### The biaxial strain in the (0001) plane that gives Zr2Ti2CN3 (R-3m) a chosen volume per atom

At what biaxial strain in the (0001) plane does the volume per atom of Zr2Ti2CN3 (R-3m) come to 10.911 Å³, within a tolerance of 0.020 Å³? Calculations with PBEsol in VASP are used to find out. For this question the available runs cover -0.75, 0, +0.75 and +1.5 % only.

A first calculation at 0 % returns 10.745 Å³.

Given that stretching a crystal usually gives it more volume, a result that is too low calls for a move toward +1.5 %. The run there gives 10.951 Å³.

With the target bracketed by the runs at 0 % and +1.5 %, a setting in between, +0.75 %, is chosen, and it yields 10.848 Å³.

No available setting reaches the target of 10.911 Å³ within the tolerance. It falls between the results of the neighbours +0.75 % and +1.5 %, of which +1.5 %, with 10.951 Å³, is the closer. Joining the two results with a straight line puts the target at approximately +1.21 %.

All runs from the steps above are collected in the table below, kept in the order in which they were done.

```
strain (%)  volume per atom (Å³)
0                         10.745
1.5                       10.951
0.75                      10.848
```